# Finding a crystal with a given shear modulus among crystals of space group R-3m

Aim: among 11 crystals of space group R-3m, find one with a shear modulus of 37 GPa, within 5 GPa. Candidates are calculated one by one with PET-MAD-S 1.6+D3(BJ) in UPET 0.3.1. Candidates and their mean nearest-neighbour distance from prior calculations:

\begin{tabular}{lr}
\hline
candidate & mean nearest-neighbour distance (Å) \\
\hline
MgBr2 & 2.668 \\
B6Sb & 1.802 \\
CsYF4 & 2.344 \\
YAlN2 & 2.195 \\
AgBiF4 & 2.345 \\
Sc3Al4InN8 & 2.096 \\
NaYF4 & 2.251 \\
AlP & 2.303 \\
RbLaF4 & 2.439 \\
MgI2 & 2.913 \\
MgCl2 & 2.497 \\
\hline
\end{tabular}

Guide for the search: in crystals of space group R-3m, earlier results pair a larger mean nearest-neighbour distance mostly with a lower shear modulus.

Starting with YAlN2, the shear modulus comes out as 114 GPa. Since the value is above the target, MgCl2 follows, with its larger mean nearest-neighbour distance of 2.497 Å. It gives 14 GPa. The last two results, joined by a straight line, place the target near a mean nearest-neighbour distance of 2.428 Å. Of the remaining candidates, RbLaF4 (2.439 Å) is closest. Result 26 GPa. A smaller mean nearest-neighbour distance should raise the result. Candidate AgBiF4 (2.345 Å) gives 26 GPa. Since the value is below the target, AlP follows, with its smaller mean nearest-neighbour distance of 2.303 Å. It gives 39 GPa. This crystal is the one sought. Search complete.